# Finding the biaxial strain in the (001) plane at which SiO2 (rutile) reaches a target density

We sought the biaxial strain in the (001) plane at which the density of SiO2 (rutile) reaches 4.264 g/cm³, within 0.010 g/cm³, using r2SCAN+rVV10 calculations in VASP 6.6.1. Only the settings -0.75, 0, +0.75 and +1.5 % are accessible in the present set of runs.

We started at 0 %, which gives 4.287 g/cm³. At this stage the result was too high. It is known that stretching a crystal usually lowers its density, so +0.75 % was chosen next, giving 4.239 g/cm³. Neither 0 % nor +0.75 %, which are neighbouring settings, gives a result within the tolerance, although the target of 4.264 g/cm³ lies between their values. The closest result is that of 0 %, namely 4.287 g/cm³. A linear estimate between the two points gives about +0.36 %.